At which share of Ti replaced by Nb does the Young's modulus of Ti3TaAl8 (Cm) reach 180.01 GPa, within 0.50 GPa? This section answers the question with PET-OMAD-S calculations in UPET. You may choose only among 0, 33.3, 66.7 and 100 %, since no other settings can be run.

A first calculation at 66.7 % yields 176.00 GPa. We are below the target, but one run cannot tell us the direction. A second run at 100 % gives 169.02 GPa.

A linear estimate from the last two runs puts the target near 48 %. The nearest setting we can use is 33.3 %. It gives 180.25 GPa. That is close enough to 180.01 GPa, and no further runs are needed.